The task is to find one of 14 crystals of three elements whose volume per atom is 18.6 Å³, within 0.6 Å³. The volume per atom is obtained from calculations with PBEsol in VASP, made for a single candidate at a time.

The mean atomic mass is already known for every candidate and is listed in the table below.

```
candidate  structure  mean atomic mass (u)
VMo2N3         P-6m2                    47
TiCrN2      P6_3/mmc                    32
HfGeN2          C2/m                    70
ZnPdPb8         C222                   183
PbPS3         P2_1/c                    67
MgVO2           C2/m                    27
GaIn3N4         R-3m                    59
ZrTi3Si8        C222                    38
Ni6Bi5Sb         R32                   127
CdSO4            I-4                    35
Ti7CoCu8        Pmm2                    56
Hf2CO6          C222                    52
B2PN           I-42d                    17
Al2CoCu7          Pm                    56
```

In earlier results for crystals of three elements, the mean atomic mass and the volume per atom have mostly risen together, so that a higher mean atomic mass points to a larger volume per atom. This serves as a guide for the search.

We begin with HfGeN2, for which the calculation gives 12.3 Å³. Since the result falls short of the target, we turn to a higher mean atomic mass and take Ni6Bi5Sb, with 127 u, which gives 18.5 Å³. With this value inside the tolerance, the crystal in question has been found.